Search over pressure for LiCuCl2 (R-3m): the lattice parameter c should come to 17.175 Å within 0.050 Å. Calculations: PW91, GPAW 26.7.0. Calculations can be done at 0, 3, 6, 9 and 12 GPa only.

First run at 0 GPa: 17.566 Å. The last result is too high, and pressure usually shortens the lattice parameters. The next run therefore uses 6 GPa and gives 16.928 Å. Drawing a straight line through the last two results gives about 3.7 GPa. 3 GPa is the nearest setting and yields 17.204 Å. That lies close enough to the target of 17.175 Å, and the search stops here after three runs.